The question is which of 14 films with (100) faces has a maximum atomic spin moment of 3.013 μB to within 0.100 μB. The maximum atomic spin moment is obtained candidate by candidate from PBEsol calculations in FLEUR. Before these calculations, the structures were relaxed with PBE, which is not the method used for the values themselves.

Each candidate has already had its density of states near the Fermi level calculated, and these earlier results are summarised below.

| candidate | crystal structure | film | DOS within 0.2 eV of the Fermi level (states/eV per atom) |
|---|---|---|---|
| MnNi3Pt(100) | – | 8 Å, Mn at the surface | 1.199 |
| Ni3Pd2(100) | C2/m | 11.2 Å | 1.710 |
| NiPt2Mo(100) | – | 9 Å, Ni at the surface | 1.169 |
| Co2NiIr(100) | – | 10 Å, Co at the surface | 1.304 |
| AlCo2Ni(100) | I4/mmm | 7.1 Å | 1.368 |
| Ni2Pt(100) | Immm | 5.3 Å | 1.954 |
| MnFeNi2(100) | I-4m2 | 7.1 Å | 1.047 |
| FePt2Mo(100) | – | 9 Å, Fe at the surface | 1.032 |
| FeNi6(100) | C2/m | 8.2 Å | 1.370 |
| Co3Ni2PtIr2(100) | – | 10 Å, Pt at the surface | 1.390 |
| Ni3PdPt(100) | – | 8 Å, Pd at the surface | 1.668 |
| Fe2Ni3(100) | – | 7 Å, Ni at the surface | 1.135 |
| Fe2Ni2Pt(100) | – | 7 Å, Pt at the surface | 1.113 |
| Ni3Pt2(100) | – | 8 Å, Pt at the surface | 1.700 |

To decide which candidate to try, we rely on earlier results for films with (100) faces, in which those with a higher density of states near the Fermi level mostly have a smaller maximum atomic spin moment.

We start with Ni3PdPt(100) and obtain a maximum atomic spin moment of 0.891 μB.

That is too low, so the next candidate should have a lower density of states near the Fermi level: NiPt2Mo(100), with 1.169 states/eV per atom, which gives 0.000 μB.

The result for NiPt2Mo(100) does not follow the expected trend and lies further from the target. So the density of states near the Fermi level is not all that counts, and the search goes on. Since the result is below the target, we turn to a crystal with a lower density of states near the Fermi level, namely FePt2Mo(100) (1.032 states/eV per atom). It gives 2.979 μB.

This is the crystal we were looking for, so the search ends here after three runs.